Exercise: find the share of Al replaced by Ge for which the lattice parameter c of AlAgS2 (P3m1) equals 6.7416 Å to within 0.0008 Å. We use PBEsol, as implemented in the unnamed plane-wave code. Runs are possible only at the settings 0, 5.56, 11.11 and 25 %.

Start with a run at 25 %. This gives 6.7369 Å. A first result below the target at the outermost setting leaves only one direction open. The search therefore turns to 5.56 % and finds 6.7508 Å. The target lies between the results at 5.56 % and 25 %. So we try 11.11 %, which lies between them. It gives 6.7418 Å. This is within the tolerance. The search ends here.